We search 13 crystals that contain barium for one with a band gap of 2.37 eV to within 0.20 eV, running WC calculations in SIESTA one candidate at a time. The crystal structures were relaxed beforehand with r2SCAN.

For every candidate, the mean atomic mass is already known and listed here.

| candidate | mean atomic mass (u) |
|---|---|
| Ba2NbRuO6 (P4/mmm) | 56.46 |
| BaSrZrHfO6 (P4mm) | 59.07 |
| Ba3Ta2CoO9 (P-3m1) | 65.12 |
| Ba3Nb2SnO9 (P-3m1) | 57.37 |
| BaSnO3 (cubic perovskite) | 60.81 |
| BaAlBO3F2 (P-62c) | 32.64 |
| BaGeH2O4 (I-42d) | 34.50 |
| BaSrZr2O6 (P4/mmm) | 50.34 |
| Ba2ZrTiO6 (Pmm2) | 50.97 |
| Ba2N (R-3m) | 96.22 |
| Ba3Ti2TaO9 (P4/mmm) | 55.51 |
| BaSr2Si6N2O12 (P-3) | 30.48 |
| BaS (NiAs type) | 84.70 |

For crystals that contain barium, earlier results suggest a simple guide: a higher mean atomic mass usually comes with a smaller band gap. Our first calculation is for Ba3Nb2SnO9, and it gives a band gap of 0.00 eV. That is too low, so the next candidate should have a lower mean atomic mass: BaGeH2O4, with 34.50 u. It gives 4.32 eV. A straight line through the last two results puts the target at a mean atomic mass of about 44.82 u. Of the crystals left, BaSrZr2O6 comes nearest, at 50.34 u, and gives 3.10 eV. Since the result is above the target, we pick a crystal with a higher mean atomic mass, namely Ba2NbRuO6 (56.46 u). It gives 0.00 eV. The last two results, joined by a straight line, call for a mean atomic mass of about 51.78 u. We take Ba2ZrTiO6, the nearest remaining match at 50.97 u, and get 2.29 eV. That meets the target of 2.37 eV, and this crystal is the one we were after.